## Pressure needed for a chosen lattice parameter a in Cr2FeS4 (spinel)

Target: a lattice parameter a of 9.80 Å for Cr2FeS4 (spinel), within 0.02 Å. I vary the pressure and calculate with PBE, using VASP. I have no settings other than 0, 2.5, 5 and 10 GPa to work with.

I start at 0 GPa. It gives 9.89 Å. The value so far is too high. Since pressure usually shortens the lattice parameters, I moved to 5 GPa, which gave 9.71 Å. The last two points, joined by a straight line, put the target near 2.5 GPa. Closest available: 2.5 GPa. It gives 9.80 Å. That is within the tolerance, so I stop here.